**The share of Zn replaced by Mg that gives Zn3CdO4 (Amm2) a chosen formation energy**

The search varies the share of Zn replaced by Mg until the formation energy of Zn3CdO4 (Amm2) matches −2.246 eV/atom within 0.050 eV/atom, using PBEsol in VASP. Runs are possible at 0, 33.3, 66.7 and 100 % only.

A first run at 0 % returns −1.319 eV/atom. The first result, from a setting at the end of the range, lies above the target. The remaining settings all lie on one side, and the search picks 33.3 % from them. This run returns −1.629 eV/atom. The last two runs, joined by a straight line, point to about 100 %. The search takes 100 %, the nearest available, and obtains −2.239 eV/atom. The value falls within the tolerance of the target, which ends the search.

The table below lists every run described above, in the order of execution.

| share replaced (%) | formation energy (eV/atom) |
|---|---|
| 0 | −1.319 |
| 33.3 | −1.629 |
| 100 | −2.239 |